This section searches for the biaxial strain in the (0001) plane that gives Sb (R-3m) a volume per atom of 30.42 Å³, with a tolerance of 0.06 Å³. All runs use PET-OMAD-S, as implemented in UPET 0.3.1. The available settings are limited to -2, -1, 0, +1 and +2 %.

A first calculation at 0 % gives 29.76 Å³. It is known that stretching a crystal usually gives it more volume. With the value so far too low, the search moves to +1 %, which yields 30.09 Å³. Drawing a straight line through the last two results gives about +2.0 % for the target. We use +2 %, the nearest available setting, and obtain 30.41 Å³. The target value 30.42 Å³ is reached within the tolerance, which ends the search.